Which thickness of a film with (001) faces gives Cu (fcc) a mean nearest-neighbour distance of 2.5053 Å, to within 0.0020 Å? Calculations with PBEsol in Quantum ESPRESSO 7.5 are used to find out. Consider only 3.6, 8.9, 14.3 and 19.6 Å, since runs at any other setting are not possible here.

We begin at 3.6 Å and obtain 2.4606 Å. The first value is too low, and it was obtained at an end of the range. Only one direction is left. Setting 14.3 Å gives 2.4997 Å. We proceed further, to 19.6 Å, because the previous step fell short. It gives 2.5051 Å. Since this agrees with the target 2.5053 Å within the tolerance, the search stops here.